At which biaxial strain in the (0001) plane does the volume per atom of CdHgSeS (P3m1) reach 26.583 Å³, within 0.040 Å³? We answer this with calculations using PBEsol in VASP 6.6.1. For this question, the set of allowed settings is fixed: -3, -2, -1 and 0 %.

At 0 %, the first run gives 26.872 Å³. The next run uses -2 % and gives 26.280 Å³. This choice follows from two facts: the value so far is too high, and stretching a crystal usually gives it more volume. A straight line through the last two runs reaches the target at about -1.0 %. The nearest available setting is -1 %, and it gives 26.576 Å³. The result meets the target of 26.583 Å³ within the tolerance. The search stops here.

The table below lists all runs described above, in the order in which they were made.

| strain (%) | volume per atom (Å³) |
|---|---|
| 0 | 26.872 |
| -2 | 26.280 |
| -1 | 26.576 |